Problem: at which strain along [0001] under uniaxial stress does the mean nearest-neighbour distance of ScAlInN3 (P3m1) reach 2.1540 Å, within 0.0006 Å? We answer this with LDA calculations in VASP. Calculations are available only at the following settings: 0, +1, +2 and +3 %.

Starting at +2 %, the calculation yields 2.1622 Å. Physics tells us that stretching a crystal usually moves its atoms apart. With the current value too high, the search moves to +1 %, which gives 2.1582 Å. Drawing a straight line through the last two points gives an estimate of about 0.0 %. We run the nearest setting, 0 %, and get 2.1543 Å. Here the result meets the target within the tolerance, and the search is complete after three runs.